Dependence of the volume per atom of ZrSiC2 (P6_3mc) on the biaxial strain in the (0001) plane

This section determines the biaxial strain in the (0001) plane that brings the volume per atom of ZrSiC2 (P6_3mc) to 12.95 Å³, to within 0.03 Å³, using PBEsol as implemented in VASP 6.6.1. Calculations are available only at the settings -3, -2, -1 and 0 %.

The initial run is made at 0 % and gives 13.13 Å³.

It is established that stretching a crystal usually gives it more volume. Since the value so far is too high, the search moved to -1 %, where the calculation gave 12.94 Å³. This is close enough to the target of 12.95 Å³, and the search stops.